Find the pressure that brings the density of Ta2NbVO10 (Amm2) to 5.3 g/cm³ within 0.1 g/cm³. Calculations use PBE in VASP 6.6.1. Calculations can only be run at the following settings: 0, 5, 10, 15 and 20 GPa.

The first run, at 0 GPa, gives 4.7 g/cm³. So far the result is too low, and pressure raises the density. This points to 5 GPa, where we obtain 5.0 g/cm³.

A straight line through the last two runs reaches the target at about 10.0 GPa. The nearest available setting is 10 GPa, which gives 5.3 g/cm³. That lies within the tolerance, and the search is complete after three runs.